The question is at which strain along [001] under uniaxial stress the volume per atom of Al3Sb2As (P-4m2) equals 28.077 Å³, to within 0.020 Å³. It is answered by PET-OMat-S calculations carried out in UPET. Runs are available only at the following settings: 0, +0.75, +1.5 and +2.25 %.

Run 1, at 0 %: 27.878 Å³. The current result is too low. It is known that stretching a crystal usually gives it more volume. Accordingly, +0.75 % is chosen next. Result: 27.952 Å³. Assuming a linear dependence between the last two runs gives +2.02 %. The closest setting available, +2.25 %, yields 28.105 Å³. A setting between +0.75 % and +2.25 % is required, so the next run is at +1.5 %. The value obtained is 28.028 Å³. +1.5 % and +2.25 % are neighbouring settings, and the target of 28.077 Å³ lies between their results. Neither result is within the tolerance. The closer one is obtained with +2.25 %: 28.105 Å³. Linear interpolation between the two results reaches the target at about +1.98 %.